The task is to find, among 12 films that contain copper, one with a surface energy of 1.112 J/m², give or take 0.030 J/m². Candidates are calculated one by one with MACE-MPA-0+D3(BJ) in MACE. Previous calculations supply the mean nearest-neighbour distance of all the candidates, gathered in the table below.

| candidate | crystal structure | film | mean nearest-neighbour distance (Å) |
|---|---|---|---|
| AlInCu2O4(010) | C2/m | 7.6 Å | 1.88 |
| CsCuO(100) | Cmcm | 5.9 Å | 2.17 |
| InCu3O2(100) | P2 | 13.6 Å | 1.91 |
| CuBiSeO(100) | P4/nmm | 7.9 Å | 2.30 |
| ScInCu2O4(010) | C2/m | 8.1 Å | 1.90 |
| InCuSeS(010) | Cc | 8.1 Å | 2.35 |
| ScAlCu2O4(010) | C2/m | 7.6 Å | 1.86 |
| InCuO2(11-20) | P6_3/mmc | 6.7 Å | 1.91 |
| LaCuSO(100) | P4/nmm | 4.0 Å | 2.27 |
| CuInS2(110) | I-42d | 5.9 Å | 2.30 |
| AlIn2Cu3O6(100) | C2/m | 15.2 Å | 1.91 |
| Cu2GeS3(010) | Cc | 11.3 Å | 2.23 |

Among films that contain copper, a larger mean nearest-neighbour distance has usually gone together with a lower surface energy. That pattern steers the search.

The search opens with CuBiSeO(100), and the result is 0.756 J/m².

The result falls short, pointing to a crystal with a smaller mean nearest-neighbour distance. We take CsCuO(100), at 2.17 Å, and obtain 0.303 J/m².

CsCuO(100) goes the wrong way, which shows that the mean nearest-neighbour distance alone does not decide the outcome. The search continues. Since the value is below the target, a crystal with a smaller mean nearest-neighbour distance comes next. ScAlCu2O4(010), whose mean nearest-neighbour distance is 1.86 Å, yields 1.334 J/m².

To bring the value down, the next choice has a larger mean nearest-neighbour distance: InCu3O2(100), at 1.91 Å, giving 0.767 J/m².

Joining the last two results with a straight line gives a mean nearest-neighbour distance of about 1.88 Å for the target, and among the remaining crystals AlInCu2O4(010) (1.88 Å) lies nearest. Its result is 1.112 J/m².

That settles it: this is the crystal that meets the target of 1.112 J/m².